The aim is to find the shear strain ε_xz at which Ti (hcp) reaches a shortest interatomic distance of 2.840 Å, to within 0.002 Å. We use PBE calculations, run in the unnamed code. The settings we can compute are limited to 0, +0.29, +0.57, +0.86, +1.14, +1.43, +1.71 and +2 %.

We start at +1.43 %, which gives 2.846 Å. Too high so far. Since one run gives no direction, we add a run at +0.29 % and get 2.873 Å. Following a straight line through the last two runs, the target falls at about +1.68 %. So the next run is at +1.71 %, the nearest available setting, giving 2.840 Å. This is close enough to the target of 2.840 Å, and the search ends after three runs.